**Tuning the density of In2AgAu (P3m1) by pressure**

The question is at which pressure the density of In2AgAu (P3m1) reaches 10.982 g/cm³, within 0.020 g/cm³. I answer it with PBEsol calculations in VASP 6.6.1. My runs are limited to 1, 2, 3 and 4 GPa.

My first setting was 3 GPa, which gives 11.267 g/cm³. Status: the value is too high. From physics, pressure raises the density. I therefore ran 1 GPa next, which returned 10.993 g/cm³. That is within tolerance, so I stopped there.